### The biaxial strain in the (001) plane at which Ti3Cu4 (I4/mmm) reaches the wanted strain normal to the plane

In this part we want to find the biaxial strain in the (001) plane at which the strain normal to the plane of Ti3Cu4 (I4/mmm) reaches 2.84 %, within 0.20 %. To answer this we ran calculations with PET-OMat-S in UPET. Only the settings -2.4, -1.2, +1.2 and +2.4 % were possible for the runs.

The first run, at +2.4 %, gives -1.96 %. Since a crystal that is stretched in a plane usually gets thinner across it and our value was too low, it made sense to try -1.2 % next. That run gave 1.25 %. A straight line through the last two runs reaches the target at about -3.0 %. The nearest setting we can use is -2.4 %, and it gives 2.75 %. This is close enough to 2.84 %, and we are done after three runs.